# A crystal with a target band gap among crystals of space group P2/c that contain oxygen

I looked for a crystal among 12 crystals of space group P2/c that contain oxygen with a band gap of 5.50 eV within 0.08 eV, calculating one candidate at a time with HSE06@PBE in GPAW. The structures used here were relaxed beforehand with PBEsol. For every candidate, the mean atomic mass is known in advance:

```
candidate	mean atomic mass (u)
TaInO4	60.0
LuTaO4	70.0
NbAlO4	30.6
NbInO4	45.3
K3SbO4	37.9
YNbO4	41.0
YTaO4	55.6
ZnWO4	52.2
Na3SbO4	31.8
LaTaO4	64.0
TaGaO4	52.4
TaAlO4	45.3
```

Among crystals of space group P2/c that contain oxygen, a higher mean atomic mass has mostly gone with a larger band gap in earlier results. That guided the choice here. For NbAlO4, the first candidate, the result is 5.20 eV. Too low. I moved to a higher mean atomic mass with K3SbO4 (37.9 u), which gives 3.70 eV. Against the rule of thumb, K3SbO4 moved the value away from the target. The mean atomic mass evidently does not decide alone. I continued from there. Since the value is too low, the next choice is LuTaO4, whose mean atomic mass is higher at 70.0 u. The result is 6.01 eV. The last two results give a linear estimate of about 62.9 u for the mean atomic mass. Among the remaining candidates, LaTaO4 is nearest at 64.0 u. It gives 5.85 eV. The linear estimate from the last two results is a mean atomic mass of about 50.9 u. The closest remaining candidate is ZnWO4, at 52.2 u, giving 4.74 eV. A straight line through the last two results puts the target at a mean atomic mass of about 60.3 u. Of those left, TaInO4 comes nearest (60.0 u), and it gives 5.44 eV. This is the crystal in question. The search is finished after six runs.